### The pressure at which MgGeO3 (R-3) attains a prescribed Debye temperature

The aim is to find the pressure at which the Debye temperature of MgGeO3 (R-3) reaches 680 K within 3 K. Each run uses PET-OMAD-S in UPET. Only the settings 0, 4, 8 and 12 GPa are available for calculation.

At 4 GPa, the first run yields 697 K. This value is too high. One run does not show which way to move, so a second run is made at 8 GPa. It gives 716 K. Drawing a straight line through the last two runs gives about 0.4 GPa. At 0 GPa, the nearest available setting, the result is 680 K. The deviation from 680 K is within the tolerance. In total, the search took three runs.